Sought: a crystal among 16 crystals of space group Cm whose minimum direct gap is 0.6 eV, within 0.1 eV. The minimum direct gap is obtained with GLLB-SC in GPAW 26.7.0, for one candidate at a time. Relaxation of the crystal structures had been carried out with PBEsol in advance.

The candidates are listed below together with their known mean atomic mass.

```
candidate   mean atomic mass (u)
Al8AsP7                       32
CsRb3Se6                      86
Si5GeC6                       24
BaSrTi2O6                     42
AlGa5P6                       47
Si5SnC6                       28
ZnCd3Te4                     114
Si5PbC6                       35
Ge5Te2Se2S                    81
YGa2N3                        45
SiGe                          50
Zn3CdHgTe5                   115
Zn3CdTe4                     102
ScAlGaInO6                    35
Si7Ge5                        47
Ti4SN4O                       30
```

Earlier results for crystals of space group Cm show that those with a higher mean atomic mass mostly have a smaller minimum direct gap. This was used to guide the choice of candidates. The first candidate is Si5PbC6, and its minimum direct gap comes out as 1.9 eV. Since the value is too high, a candidate with a higher mean atomic mass is chosen. Ge5Te2Se2S (81 u) gives 0.6 eV. The target 0.6 eV is thereby met, so this crystal was taken as the one looked for.